### Finding the right biaxial strain in the (001) plane for a chosen density in HfReTe2S2 (Imm2)

The aim is to find the biaxial strain in the (001) plane that gives HfReTe2S2 (Imm2) a density of 7.62 g/cm³, within 0.01 g/cm³. This is worked out with a series of calculations using PBE in VASP. Results can be obtained for -2, -1, 0, +1 and +2 % and nothing in between.

At 0 %, the first calculation comes out at 7.55 g/cm³. With the current value too low, we can use a simple physical fact. Stretching a crystal usually lowers its density. Following this, the search moves to -2 % and obtains 7.71 g/cm³. A linear estimate from the last two runs points to about -0.9 %. The nearest setting we can use is -1 %, and it gives 7.63 g/cm³. With this result inside the tolerance, the search is complete after three runs.